Which biaxial strain in the (001) plane gives TiO2 (Pnma) a volume per atom of 15.9 Å³ within 0.1 Å³? Runs with PBEsol in VASP answer this. Runs are possible only at -4.5, -3, -1.5 and 0 %.

At −1.5 % the value is 16.4 Å³.

The result is too high, and stretching a crystal usually gives it more volume. The search therefore continues with −4.5 %, giving 15.9 Å³.

That matches 15.9 Å³ within tolerance, and the search stops here, after two runs.